This section shows how to search a set of 9 crystals that contain zinc for a band gap of 0.82 eV, within 0.08 eV. The band gap of each candidate is calculated in turn with r2SCAN in VASP 6.6.1. These calculations start from crystal structures that had been relaxed with PBEsol. For every candidate the mean atomic mass is already known, as listed in the following table.

| candidate | mean atomic mass (u) |
|---|---|
| BaZnPdSb2 (P4/nmm) | 111 |
| Zn6Te3SeS2 (P31m) | 77 |
| Mg2ZnO3 (I4/mmm) | 27 |
| SrZn2As2 (P-3m1) | 74 |
| Ca2ZnCl2O2 (I4/mmm) | 35 |
| MgZn2Se3 (I-4m2) | 65 |
| ZnS (wurtzite) | 49 |
| Zn5Cd3S8 (P3m1) | 58 |
| HfZnGeSnO6 (R3) | 53 |

Earlier results for crystals that contain zinc show that those with a higher mean atomic mass mostly have a smaller band gap. We use this trend to guide our choice.

For the first run we choose MgZn2Se3, and obtain 2.29 eV. Since the value is too high, the next candidate should have a higher mean atomic mass. We take BaZnPdSb2 (111 u) and find 0.00 eV. Since the value is too low, the next candidate should have a lower mean atomic mass. We take Zn6Te3SeS2 (77 u) and find 0.86 eV. This crystal meets the target within the tolerance, which concludes the search.